Using PET-OMAD-S+D3(BJ) in UPET, we determined the biaxial strain in its plane required for the film height of WMoTeS3 (single layer) to equal 3.515 Å within 0.004 Å. Runs are available at 0, +0.8, +1.6 and +3.2 % and at no other settings.

An initial calculation at 0 % returned 3.534 Å.
An extreme setting was used for the first run, and its value exceeded the target. The remaining candidates therefore all lay to one side of it. Moving to +1.6 % gave 3.492 Å.
A linear estimate based on the last two runs places the target near +0.72 %. We therefore calculated at +0.8 %, the closest available setting, and obtained 3.513 Å.
The result is within the tolerance, and no further runs were needed. In total the search took three runs.